Tuning the mean nearest-neighbour distance of Sr2TiRuO6 (P4/mmm) by strain along [100] under uniaxial stress

At which strain along [100] under uniaxial stress does the mean nearest-neighbour distance of Sr2TiRuO6 (P4/mmm) come to 2.1230 Å? The tolerance is 0.0004 Å. Runs are done with PBE in VASP 6.6.1. The available settings are -3, -1.5, 0, +1.5 and +3 %. No others can be run.

First setting 0 %. The value comes out as 2.1198 Å. Current value: too low. Since stretching a crystal usually moves its atoms apart, the search moves toward +3 %. The run at +3 % gives 2.1241 Å. The results at 0 % and +3 % lie on either side of the target. +1.5 % sits between them and gives 2.1223 Å. No setting reaches the target of 2.1230 Å. The neighbouring settings +1.5 % and +3 % give results on either side of it. Neither result is within the tolerance. The closer one is +1.5 %, with 2.1223 Å. A straight line between the two results reaches the target at about +2.1 %.